We searched 14 crystals of space group Cm for one with a band gap of 1.09 eV, to within 0.10 eV. Candidates were calculated one after the other with HSE06@PBE in GPAW. The geometries entering these calculations come from a prior relaxation with r2SCAN. The mean atomic mass of every candidate is known in advance and is listed below.

<table>
<tr><th>candidate</th><th>mean atomic mass (u)</th></tr>
<tr><td>Al2Ga2InAs5</td><td>68.3</td></tr>
<tr><td>Al6Sb5As</td><td>70.5</td></tr>
<tr><td>Zn3CdTeSeS2</td><td>72.4</td></tr>
<tr><td>Al3Ga3SbAs3P2</td><td>58.2</td></tr>
<tr><td>Al3GaInSb5</td><td>87.4</td></tr>
<tr><td>Al4BP5</td><td>27.4</td></tr>
<tr><td>Ta3NbN4O4</td><td>63.0</td></tr>
<tr><td>ZnIn2TeSe3</td><td>94.2</td></tr>
<tr><td>ZrSnPb2Se6</td><td>109.8</td></tr>
<tr><td>ZnCd3HgSe5</td><td>99.8</td></tr>
<tr><td>AlInBAs3</td><td>62.9</td></tr>
<tr><td>Zr3Hf3N4O6</td><td>60.1</td></tr>
<tr><td>Ga3AlN4</td><td>36.5</td></tr>
<tr><td>Zn2Al3GaO8</td><td>29.2</td></tr>
</table>

The choice is guided by earlier results for crystals of space group Cm: those with a higher mean atomic mass mostly have a smaller band gap.

1. The search begins with Al3GaInSb5. Its band gap is 1.24 eV.
2. Too high a value calls for a higher mean atomic mass. The next candidate is ZnIn2TeSe3, at 94.2 u, and it gives 1.39 eV.
3. With ZnIn2TeSe3, the result went the wrong way, which means the mean atomic mass is not all that counts. We nevertheless continue the search. Since the result is too high, we moved to a higher mean atomic mass and calculated ZnCd3HgSe5 (99.8 u), obtaining 1.08 eV.

This crystal is the one we were looking for, and the search ends here.